# Searching films that contain arsenic for a given electron affinity

The question was which of 13 films that contain arsenic has an electron affinity of 4.9 eV, within 0.1 eV. I calculated the electron affinity one candidate at a time with PBE in GPAW. I have listed the band gap for every candidate below, as known from earlier calculations.

```
candidate        crystal structure    film  band gap (eV)
AlIn2AsP2(100)                Imm2   6.2 Å          0.698
CaZn2As2(11-20)              P-3m1   8.4 Å          0.902
Al2GaAs2P(010)                  Cm   6.0 Å          0.402
CdGeAs2(110)                 I-42d   8.6 Å          0.599
In5As2P3(010)                   Cm   8.6 Å          1.031
AlGa5As6(010)                   Cm  18.3 Å          0.833
TlAs(110)              zinc blende   6.7 Å          0.242
Al3AsP2(010)                  Imm2  17.8 Å          1.004
In5SbAs2P2(100)               Imm2   8.7 Å          0.931
Al4InAs2P3(010)                 Cm   6.0 Å          0.487
In2BAs3(11-20)                P3m1   4.1 Å          1.466
In3As2P(11-20)                P3m1   4.3 Å          1.627
AlIn2As2P(010)                  Cm   6.3 Å          0.608
```

For films that contain arsenic, previous results suggest that the band gap and the electron affinity mostly move in opposite directions. Candidates with a larger band gap should therefore have a smaller electron affinity, and I chose on that basis.

Starting with CdGeAs2(110), I got an electron affinity of 4.4 eV. Since the result was too low, I moved to a crystal with a smaller band gap, Al2GaAs2P(010) (0.402 eV), and got 4.9 eV. That puts it within the tolerance, so I stopped the search with this crystal.